For AlMoB (Cmcm), the pressure is to be found at which the lattice parameter a equals 3.21 Å to within 0.01 Å. The question is answered by calculations with r2SCAN, using VASP. No settings other than 0, 5, 10 and 15 GPa were considered in the calculations.

At 5 GPa, the first run yields 3.18 Å. The next run used 0 GPa, which gave 3.21 Å. This setting was chosen on the side indicated by physics, since pressure usually shortens the lattice parameters and the preceding value was too low. The deviation from the target is within the tolerance. The search was therefore closed.